### Finding the strain along the line at right angles to a shortest lattice vector under uniaxial stress at which GeBiSbTe4 (single layer) has a desired minimum direct gap

The aim was to find the strain along the line at right angles to a shortest lattice vector under uniaxial stress at which GeBiSbTe4 (single layer) attained a minimum direct gap of 0.77 eV within 0.01 eV. Calculations were performed with LDA in SIESTA. The geometries were taken from an earlier relaxation with PBE. Only the settings 0, +1, +2 and +4 % were available for the calculations.

We started at 0 % and obtained 0.98 eV. An extreme setting was used first, and its result was too high. This left settings on one side only. Of these, +1 % was calculated next, with a result of 0.95 eV. Since the last change was in the correct direction but too small, we continued to +2 % and obtained 0.89 eV. A linear estimate based on the last two runs gave about +4.0 %, and the next calculation was made at the nearest setting, +4 %. It gave 0.77 eV. This met the target of 0.77 eV within the tolerance, completing the search after four runs.

Each run reported above appears in the table below, listed in the order in which it was made.

<table>
<tr><th>strain (%)</th><th>minimum direct gap (eV)</th></tr>
<tr><td>0</td><td>0.98</td></tr>
<tr><td>1</td><td>0.95</td></tr>
<tr><td>2</td><td>0.89</td></tr>
<tr><td>4</td><td>0.77</td></tr>
</table>